### Crystals that contain indium: selection by minimum direct gap

Among 13 crystals that contain indium, a crystal is sought whose minimum direct gap equals 0.4 eV, within 0.1 eV. Each candidate is calculated in turn with rev-vdW-DF2 in VASP. Structural relaxation preceded the calculations and was carried out with PBEsol. The mean atomic mass is already known for every candidate and is listed below.

| candidate | structure | mean atomic mass (u) |
|---|---|---|
| ScInN2 | Pmmn | 46.95 |
| AlInO3 | R3c | 37.96 |
| ScGa2InO6 | R3 | 39.52 |
| ScAlInN3 | P3m1 | 38.13 |
| In2S3 | Cc | 65.16 |
| ScInN2 | P-6m2 | 46.95 |
| InTlTe2 | I4/mcm | 143.60 |
| ScIn5N6 | Cm | 58.59 |
| In2TeS | Pmn2_1 | 97.32 |
| Sc2GaInO6 | P-3m1 | 37.04 |
| Sc2InN3 | P-3m1 | 41.13 |
| AlIn5N6 | Cm | 57.09 |
| ScInO3 | P6_3/mmc | 41.55 |

Previous results show a trend within crystals that contain indium: a higher mean atomic mass mostly goes with a smaller minimum direct gap. The search uses this to choose. For the first candidate, In2TeS, the minimum direct gap comes out as 1.2 eV. Too high a result leads to InTlTe2, a candidate with a higher mean atomic mass (143.60 u). The calculation gives 0.4 eV. Since its value falls within the tolerance, this crystal is the one sought.